We wish to determine the biaxial strain in the (0001) plane that brings the strain normal to the plane of Al2PN (R3m) to -0.86 %, to within 0.09 %. The calculations are made in CP2K with PBE+D3(BJ). It should be kept in mind that runs are possible at -2, -1, +1 and +2 % and at no other settings.

The first run, at +1 %, gives -0.40 %. The current value is too high. From physics we expect the following: a crystal that is stretched in a plane usually gets thinner across it. Following this, we continue with +2 % and obtain -0.84 %. This lies within the tolerance, and we stop the search at this point.